### Finding a target band gap among films that contain gallium

The aim was to find which of 12 films that contain gallium had a band gap of 2.23 eV, within 0.09 eV. The band gap was calculated for one candidate at a time with PBE in Quantum ESPRESSO.

Before the search, the mean nearest-neighbour distance of each candidate was already known from earlier calculations:

```
candidate         crystal structure                   film  mean nearest-neighbour distance (Å)
AlGaTlP3(010)                  Imm2                  8.0 Å                                2.407
GaInSb2(11-20)                  R3m                  6.8 Å                                2.734
MnGaCo2(110)                Heusler                  6.1 Å                                2.422
Ga2O3(0001)                    R-3c                  4.5 Å                                1.845
LiSc2Ga2(100)                P4/mbm                 13.7 Å                                2.724
Ga2In3P5(100)                 I-4m2                  6.1 Å                                2.472
GaSe(10-10)               NiAs type                 13.3 Å                                2.711
Al3Ga2As3P2(100)               Imm2                  8.0 Å                                2.391
Ga2SbP(110)                       –  9 Å, P at the surface                                2.488
TaGaO4(010)                  Pmc2_1                 15.0 Å                                1.954
Ga3AsN2(100)                  I-4m2                  3.5 Å                                1.964
GaAlN2(100)                  Pmn2_1                  6.3 Å                                1.850
```

For films that contain gallium, earlier results indicated that the band gap is mostly smaller where the mean nearest-neighbour distance is larger. This was used to pick candidates.

The search began with AlGaTlP3(010), whose band gap came out as 1.13 eV. The value fell short of the target, so the search moved to a smaller mean nearest-neighbour distance, taking Ga3AsN2(100) (1.964 Å). It gave 0.00 eV. Ga3AsN2(100) did not follow the rule of thumb, and its result lay further from the target. The mean nearest-neighbour distance was thus not all that counted, and the search went on. Since the value was too low, GaAlN2(100) was calculated next, as its mean nearest-neighbour distance of 1.850 Å was smaller. The result was 2.21 eV. This crystal satisfied the target within the tolerance, and no further candidates were checked.